Calculations with PBEsol in VASP are used to find, among 14 crystals that contain cadmium, a crystal with a mean nearest-neighbour distance of 1.2454 Å, within 0.0400 Å. The candidates are treated one at a time.

The following table lists the known mean atomic mass of each candidate.

```
candidate	mean atomic mass (u)
Li6In5Cd (P3m1)	60.7
Mg2CdO3 (C2/m)	34.8
CdSnN2 (R3m)	64.8
ScCdSn (P-62m)	92.0
Cd2SnS3 (I4/mmm)	73.3
TiCd (P4/nmm)	80.1
Cd2PbSe3 (Imm2)	111.5
Be3CdTe4 (Cm)	81.2
KLiCdTe2 (I-4m2)	82.7
Mg3CdSe4 (P-43m)	62.7
CeCdPd (P-62m)	119.6
Mg2ZnCdSe2S2 (Cm)	56.1
CdH2O2 (Cm)	29.3
Ba3Zn2Cd (P-3m1)	109.2
```

As earlier results for crystals that contain cadmium show, those with a higher mean atomic mass mostly have a larger mean nearest-neighbour distance as well, and this relationship informs the order in which candidates are examined.

As the first candidate, Be3CdTe4 is calculated, yielding a mean nearest-neighbour distance of 2.4816 Å. Since the result exceeds the target, the next candidate is chosen with a lower mean atomic mass. This is CdH2O2, with a mean atomic mass of 29.3 u, and its calculation yields 1.2441 Å. The result matches the target of 1.2454 Å within the tolerance, so this crystal is identified as the one sought.